One candidate at a time, the band gap of 10 films that contain lead is calculated with r2SCAN in the unnamed plane-wave code until one comes to 1.04 eV, within 0.10 eV. Candidates and their mean nearest-neighbour distance, from prior calculations:

\begin{tabular}{lrrr}
\hline
candidate & crystal structure & film & mean nearest-neighbour distance (Å) \\
\hline
SnPbO3(110) & Cmcm & 12.4 Å & 2.102 \\
RhPb(10-10) & P6/mmm & 11.4 Å & 2.741 \\
K2Ge2Pb2O7(10-10) & P-3 & 15.0 Å & 1.962 \\
NaPb3(111) & Cu3Au type & 16.8 Å & 3.332 \\
BaSr2PbO4(11-20) & – & 8 Å, Pb at the surface & 2.309 \\
MoPbO4(001) & I4\_1/a & 6.0 Å & 1.886 \\
PbS(001) & rock salt & 14.8 Å & 2.835 \\
SrZrTiPbO6(100) & I-4 & 8.6 Å & 2.048 \\
Ta10Si3Pb2(101) & – & 10 Å, Pb at the surface & 2.603 \\
YPb3(111) & Cu3Au type & 17.0 Å & 3.281 \\
\hline
\end{tabular}

In earlier results for films that contain lead, the band gap is mostly smaller when the mean nearest-neighbour distance is larger. This is used to choose the next candidate.

The search starts with NaPb3(111), which gives 0.00 eV. To bring the value up, PbS(001) is taken next, with a smaller mean nearest-neighbour distance of 2.835 Å. It gives 1.08 eV. This crystal meets the criterion, so no further candidates are checked.